# Finding the biaxial strain in its plane that gives W3MoSe6S2 (single layer) a target mean nearest-neighbour distance

For W3MoSe6S2 (single layer) we ask which biaxial strain in its plane gives a mean nearest-neighbour distance of 2.4787 Å within 0.0010 Å. The answer comes from a series of r2SCAN+rVV10 calculations carried out in VASP. Only -1, 0, +1 and +2 % can be chosen as settings for a run.

We start at 0 % and obtain 2.4653 Å. So far the result is too low. We know that stretching a crystal usually moves its atoms apart, and this tells us which side to move to. The next setting is +1 %, and it gives 2.4720 Å. The linear estimate from the two latest results is about +2.0 %. The closest setting to that is +2 %, which gives 2.4789 Å. With this, we are within the tolerance of the target, and no further runs are needed.